Using the biaxial strain in the (10-10) plane to bring the maximum zone-centre phonon frequency without LO shift of Ga2InAs3 (P3m1) to a wanted value

Suppose we need Ga2InAs3 (P3m1) with a maximum zone-centre phonon frequency without LO shift of 253 cm⁻¹, within 1 cm⁻¹. Which biaxial strain in the (10-10) plane achieves this? Calculations with PET-MAD-S 1.6+D3(BJ) in UPET 0.3.1 will tell. Calculations are available only at the following settings: -0.8, 0, +0.8 and +1.6 %.

A first calculation at 0 % returns 258 cm⁻¹.
One run cannot show whether to increase or decrease the setting, and the value is too high. At +0.8 % we obtain 253 cm⁻¹.
Since this result is within the tolerance of the target, no further run is needed.